Finding the share of Ga replaced by In that gives Al2Ga3P5 (Cm) a chosen volume per atom

At which share of Ga replaced by In does the volume per atom of Al2Ga3P5 (Cm) come to 23.4 Å³, within 0.2 Å³? We answer this with MACE-MPA-0+D3(BJ) calculations in MACE. We can run the calculation at 0, 33.3, 66.7, 83.3 and 100 %, and at no other setting.

The search begins at 33.3 %. This gives 21.3 Å³. Too low. A single run cannot show the direction. The next run is at 66.7 %. It yields 22.4 Å³.

Draw a straight line through the last two points. It meets the target near 97 %. At 100 %, the closest setting, we get 23.5 Å³. This is within the tolerance. The search ends.